# Screening crystals that contain mercury for a target maximum zone-centre phonon frequency without LO shift

The search covers 11 crystals that contain mercury and looks for a maximum zone-centre phonon frequency without LO shift of 347.23 cm⁻¹ within 10.00 cm⁻¹. Each candidate is calculated in turn with MACE-MPA-0 in MACE. From earlier calculations, the candidates have the following values of bulk modulus:

```
candidate,structure,bulk modulus (GPa)
Mg2ZnHgO4,P4mm,116.6
ZnCd2HgSe4,Pm,43.0
Cu2HgSiTe3Se,Cm,46.5
Hg4Te2SeS,P3m1,38.0
Al5Hg,P2/m,65.2
HgPt2Te3,P-3m1,51.1
V2HgS4,spinel,70.5
MgHgS2,R3m,52.9
Hg2SeS,R-3m,59.9
MnHg5Te4Se2,Cm,36.8
Zn3HgO4,P3m1,107.8
```

Earlier results for crystals that contain mercury indicate that those with a higher bulk modulus mostly have a higher maximum zone-centre phonon frequency without LO shift, and the search uses this.

The first candidate is Zn3HgO4, with a maximum zone-centre phonon frequency without LO shift of 543.89 cm⁻¹.

To lower the result, Al5Hg is tried, with a lower bulk modulus of 65.2 GPa. It gives 237.78 cm⁻¹.

This is too low, so the next candidate has a higher bulk modulus: V2HgS4, with 70.5 GPa. It gives 334.73 cm⁻¹.

The search ended without a match. Based on the results so far and the search rule, the wanted crystal should have a bulk modulus between 70.5 GPa and 107.8 GPa, but no untried candidate falls in that range. The closest result was that of V2HgS4, at 334.73 cm⁻¹.